Here we look for the biaxial strain in the (001) plane at which the density of BaSn2PbO6 (I-42m) equals 8.11 g/cm³, within 0.03 g/cm³, based on PBE calculations in VASP 6.6.1. Runs are available only at the following settings: -3, -1.5, 0, +1.5 and +3 %.

At 0 %, the starting point, the result is 7.83 g/cm³. At this point the value is too low. We know that stretching a crystal usually lowers its density. Following that, the next choice is −3 %, and the result is 8.10 g/cm³. That falls within the tolerance, which completes the search in two runs.